The task is to find the pressure that brings the density of GeAs2Te2S2 (Imm2) to 5.338 g/cm³, within 0.020 g/cm³. Each run is a PET-MAD-S 1.6 calculation in UPET. Runs are available only at 0, 1, 2, 3 and 4 GPa.

The first run, at 3 GPa, gives 5.426 g/cm³. At this point the value is too high. A known fact helps here: pressure raises the density. It points the search toward 1 GPa. The value for 1 GPa is 5.215 g/cm³.

By a linear estimate, the target lies at about 2.2 GPa. The nearest setting available is 2 GPa, which yields 5.325 g/cm³. The result is close enough to 5.338 g/cm³. The search is complete after three runs.

Here is the full list of runs, in the order in which they were made.

```
pressure (GPa),density (g/cm³)
3,5.426
1,5.215
2,5.325
```